# Step by step: choosing the biaxial strain in the (001) plane for a wanted volume per atom in MgZnO2 (P-4m2)

Our goal was a volume per atom of 12.179 Å³, within 0.009 Å³, for MgZnO2 (P-4m2). The question was which biaxial strain in the (001) plane gave this, and we found out by calculation with optB88-vdW in SIESTA 5.4.2. We could only run calculations at -1.2, 0, +1.2 and +2.4 %, so we limited the search to these settings.

At 0 %, the first calculation gave 12.250 Å³. At this point the value was too high. We knew that stretching a crystal usually gives it more volume, so we chose −1.2 % as the next setting, on the side that this pointed to. It gave 12.174 Å³. This was within the tolerance, so the search stopped here.